The question here is which of 14 crystals of three elements has a mean nearest-neighbour distance of 2.5845 Å, within 0.0400 Å. The mean nearest-neighbour distance is calculated one candidate at a time with TPSS in VASP. The following table gives the mean atomic mass of all candidates, which is known beforehand.

```json
[
  {"candidate": "RbKH2 (P4/mmm)", "mean atomic mass (u)": 32},
  {"candidate": "VBeFe2 (Heusler)", "mean atomic mass (u)": 43},
  {"candidate": "Al3InO6 (C2/m)", "mean atomic mass (u)": 29},
  {"candidate": "TiIrSi2 (Pmc2_1)", "mean atomic mass (u)": 74},
  {"candidate": "SrZrO3 (cubic perovskite)", "mean atomic mass (u)": 45},
  {"candidate": "CsGeI3 (cubic perovskite)", "mean atomic mass (u)": 117},
  {"candidate": "Al2NiRu (Cmmm)", "mean atomic mass (u)": 53},
  {"candidate": "BaPtSb (P-6m2)", "mean atomic mass (u)": 151},
  {"candidate": "ScInN2 (Pmc2_1)", "mean atomic mass (u)": 47},
  {"candidate": "ZrCrN2 (P-6)", "mean atomic mass (u)": 43},
  {"candidate": "In6WO12 (R-3)", "mean atomic mass (u)": 56},
  {"candidate": "CaNbO3 (R-3c)", "mean atomic mass (u)": 36},
  {"candidate": "In2Ni3Au (P6/mmm)", "mean atomic mass (u)": 100},
  {"candidate": "MgSiSb2 (Pna2_1)", "mean atomic mass (u)": 74}
]
```

Among crystals of three elements, a higher mean atomic mass has mostly been found together with a larger mean nearest-neighbour distance in earlier results, so this helped decide which candidate to try next.

The first calculation is for BaPtSb and gives 2.9644 Å.

The result lies above the target, so CsGeI3 is tried next, as its mean atomic mass is lower (117 u). It gives 3.2529 Å.

Against the rule of thumb, CsGeI3 gives a value further from the target. So the mean atomic mass is only a rough guide, and more candidates are tried. Since the result is above the target, a crystal with a lower mean atomic mass is chosen next. This is In6WO12, whose mean atomic mass is 56 u, and it gives 2.0431 Å.

The value is too low. The next choice is therefore In2Ni3Au, which has a higher mean atomic mass of 100 u, and its result is 2.5927 Å.

This result is close enough to the target of 2.5845 Å, so the search ends with this crystal after four runs.